## Search among films that contain arsenic for a given electron affinity

The aim was to find which of 11 films that contain arsenic had an electron affinity of 3.66 eV, within 0.06 eV. The electron affinity was calculated with PBE+D3(BJ) in VASP, one candidate at a time. Structural relaxation had been carried out earlier with a different method, PBEsol. The following table gives the band gap of the candidates, as found in earlier calculations.

| candidate | crystal structure | film | band gap (eV) |
|---|---|---|---|
| AlGa2SbAs2(100) | Imm2 | 8.3 Å | 0.728 |
| In5Sb2As3(110) | – | 11 Å, Sb at the surface | 0.446 |
| AlInAsP(11-20) | P3m1 | 4.1 Å | 2.024 |
| BaZnAsF(100) | P4/nmm | 4.2 Å | 1.049 |
| Ga2InSb2As(11-20) | P3m1 | 8.6 Å | 0.728 |
| ZnSnSbAs(11-20) | R3m | 10.6 Å | 0.371 |
| Ga2In3SbAs4(100) | Imm2 | 4.2 Å | 0.972 |
| Ca3AsN(001) | Pnma | 13.3 Å | 0.478 |
| Al2BiAs(11-20) | R3m | 8.5 Å | 0.645 |
| InAs(10-10) | wurtzite | 14.9 Å | 0.445 |
| Al2BSbAs2(100) | Imm2 | 3.9 Å | 1.562 |

Since earlier results for films that contain arsenic had mostly paired a larger band gap with a smaller electron affinity, this relation was used to pick the next candidate.

1. First, In5Sb2As3(110) was calculated, giving 3.99 eV.
2. A result that high called for a larger band gap. The next candidate, Al2BiAs(11-20), with a band gap of 0.645 eV, gave 4.01 eV.
3. Against the rule of thumb, the result for Al2BiAs(11-20) lay further from the target than before. The band gap thus did not account for everything, and the search proceeded. A result that high called for a larger band gap. The next candidate, Ga2In3SbAs4(100), with a band gap of 0.972 eV, gave 3.90 eV.
4. A linear estimate through the last two results suggested a band gap near 1.685 eV. The nearest remaining candidate, Al2BSbAs2(100) at 1.562 eV, yielded 3.80 eV.
5. Since the value was above the target, the search moved to a larger band gap with AlInAsP(11-20), at 2.024 eV, which gave 3.63 eV.

The result matched the target of 3.66 eV within the tolerance, so this crystal was the one sought.